A density of 6.571 g/cm³, within 0.090 g/cm³, is sought among 12 crystals that contain iodine, calculating the candidates one by one with rVV10 in the unnamed code. Each candidate's mean atomic mass, known beforehand, is given below.

| candidate | mean atomic mass (u) |
|---|---|
| NiIClO8 (R3) | 32 |
| MnI2 (C2/m) | 103 |
| H9C14I (Pnma) | 13 |
| PdIClO8 (R3) | 36 |
| ZnSb2P2I2 (R3m) | 89 |
| Ga2BiI (P3m1) | 119 |
| YPbPI2 (P-6m2) | 116 |
| CuI2 (P4_2/nmc) | 106 |
| BiTeI (P6_3mc) | 154 |
| Pb3I5Br (P3m1) | 148 |
| In2ICl (Amm2) | 98 |
| GeI2 (R-3m) | 109 |

Earlier results for crystals that contain iodine show that those with a higher mean atomic mass mostly have a higher density. The choice of candidate follows this rule.

For NiIClO8, the first candidate, the density comes out as 3.713 g/cm³.

The result is too low, which points to a higher mean atomic mass. The next candidate is therefore Pb3I5Br, with a mean atomic mass of 148 u, and it gives 5.905 g/cm³.

This result is too low, so a crystal with a higher mean atomic mass is taken next: BiTeI, with a mean atomic mass of 154 u. It gives 6.542 g/cm³.

The result meets the target of 6.571 g/cm³ within the tolerance, so this is the crystal sought.